Dependence of the volume per atom of Cd2SeS (P3m1) on strain along [11-20] under uniaxial stress

The aim was to find the strain along [11-20] under uniaxial stress that brings the volume per atom of Cd2SeS (P3m1) to 26.29 Å³, within 0.01 Å³. The calculations used Stillinger-Weber in LAMMPS 22 Jul 2025. The accessible settings are restricted to 0, +0.5, +1 and +1.5 %.

The first run, at 0 %, gave 26.23 Å³.

So far the result is too low. It is known that stretching a crystal usually gives it more volume. The search therefore moves to +1 %. There the value is 26.37 Å³.

A linear estimate from the last two runs places the target near +0.43 %. We used the nearest available setting, +0.5 %, and obtained 26.30 Å³.

This meets the tolerance. In total, the search required three runs.